**Selecting from crystals that contain indium by band gap**

Among 8 crystals that contain indium, which has a band gap of 1.70 eV, within 0.02 eV? To find out, we calculated the band gap of one candidate at a time with PBE in VASP 6.6.1. We did not relax the structures again. They had already been relaxed with PBEsol. We list below the mean atomic mass of all candidates, which is known beforehand.

| candidate | mean atomic mass (u) |
|---|---|
| ScAlInN3 (P3m1) | 38.1 |
| Lu2ScInN4 (I-4m2) | 70.7 |
| Mg4In2SbAs (P4/mmm) | 65.4 |
| AlGaIn3N5 (Cm) | 51.1 |
| GaInN2 (R-3m) | 53.1 |
| AlIn (R-3m) | 70.9 |
| Ga2In4Sb5P (P3m1) | 103.2 |
| InFe3Co4 (Pmmm) | 64.8 |

For crystals that contain indium, earlier results indicate that the band gap is mostly smaller where the mean atomic mass is higher. The choice of candidates follows this trend.

The search begins with AlIn. Its band gap is 0.00 eV.

The value lies below the target. A crystal with a lower mean atomic mass is therefore next: ScAlInN3, whose mean atomic mass is 38.1 u. It gives 1.71 eV.

This crystal is the one we were looking for, and the search ends here.